## Searching crystals that contain oxygen for a wanted density

Here we ask which of 12 crystals that contain oxygen comes within 0.1 g/cm³ of a density of 4.8 g/cm³. Calculations with PBE in VASP 6.6.1 are run for one candidate after another. Here is the mean atomic mass of each candidate, known before the search begins.

```
candidate           mean atomic mass (u)
KNa2AuO2 (Imm2)                       52
Ba2NaRuO6 (Fm-3m)                     49
Li4TiS3O (Cmc2_1)                     21
Zr2HfGeO8 (P2/m)                      47
CdCo3O4 (P3m1)                        44
BaZrO2 (R3m)                          65
Ba2FeNiO6 (P4/mmm)                    49
Sr2ZnOsO6 (P4/mmm)                    53
Lu4Se3O3 (Cm)                         98
Ba2ZrFeO6 (Fm-3m)                     52
KNb2BiO6 (P4/mmm)                     53
NbMnO4 (I-4m2)                        35
```

Among crystals that contain oxygen, a higher mean atomic mass usually goes with a higher density, according to earlier results. This helps us decide which candidate to try next. Our first calculation is for Zr2HfGeO8, with a result of 6.4 g/cm³. The value lies above the target, so we turn to NbMnO4, whose mean atomic mass of 35 u is lower. It comes out at 4.7 g/cm³. This is the crystal we were looking for.